This entry determines, by calculations with PBEsol in VASP 6.6.1, the strain along [1-100] under uniaxial stress that brings the density of Nb2VN3 (R32) to 7.75 g/cm³ within 0.01 g/cm³. Only the settings 0, +0.8, +1.6 and +2.4 % may be used for the runs.

At +2.4 %, the starting point, the result is 7.66 g/cm³.

The last value was too low, and stretching a crystal usually lowers its density. Accordingly, +1.6 % is tried next and yields 7.69 g/cm³.

A straight line through the last two runs reaches the target at about 0.00 %. The nearest available setting, 0 %, gives 7.75 g/cm³.

This falls within the tolerance of the target, so the search ends.